**Tuning the mean nearest-neighbour distance of Al3Ir (P6_3/mmc) by biaxial strain in the (0001) plane**

The workflow varies the biaxial strain in the (0001) plane for Al3Ir (P6_3/mmc). It stops when the calculated mean nearest-neighbour distance is within 0.0020 Å of 2.4819 Å. All runs use PBEsol in the unnamed plane-wave code. Only the settings -4.5, -3, -1.5 and 0 % are available for runs.

Run one uses 0 %. It yields 2.5052 Å. The current value is too high. It is known that stretching a crystal usually moves its atoms apart. The search therefore moves to -1.5 %, which gives 2.4929 Å.

A straight line through the last two runs reaches the target at about -2.8 %. The nearest available setting is -3 %. The run at -3 % gives 2.4811 Å. This meets the tolerance. The workflow ends the search.